Matching a target ionisation energy among films with (001) faces

Which of 9 films with (001) faces has an ionisation energy of 8.29 eV, within 0.10 eV? The ionisation energy is calculated with HSEsol in VASP, one candidate at a time. Structural relaxation was done first, with r2SCAN, and the calculations here were run on the resulting structures.

For each candidate, the band gap is already available from earlier work. The table lists them.

```
candidate    crystal structure    film  band gap (eV)
Ta2O5(001)                C2/c  10.7 Å          4.295
CaTiO3(001)               Pnma   5.3 Å          4.497
MgTe(001)            rock salt   9.0 Å          1.138
ScGaO3(001)               Pnma  10.0 Å          4.407
BeO(001)              P4_2/mnm   8.1 Å          7.006
TiO2(001)                 Pnma   9.0 Å          4.051
YbS(001)             rock salt  11.3 Å          2.883
YWN3(001)                 C2/c  11.6 Å          2.571
MgZnO2(001)           I4_1/amd  10.6 Å          2.951
```

Among films with (001) faces, a larger band gap has mostly gone with a higher ionisation energy in earlier results. The search uses this to pick candidates. For TiO2(001), the first candidate, the result is 7.68 eV. Too low, so a larger band gap is wanted next. CaTiO3(001), with 4.497 eV, gives 7.05 eV. The result for CaTiO3(001) moved away from the target, against the rule of thumb. So band gap alone does not settle it, and the search goes on. Since the value lies below the target, we take BeO(001), whose band gap is larger at 7.006 eV. Its result is 8.29 eV. That matches the target 8.29 eV within the tolerance, and the search ends after three runs.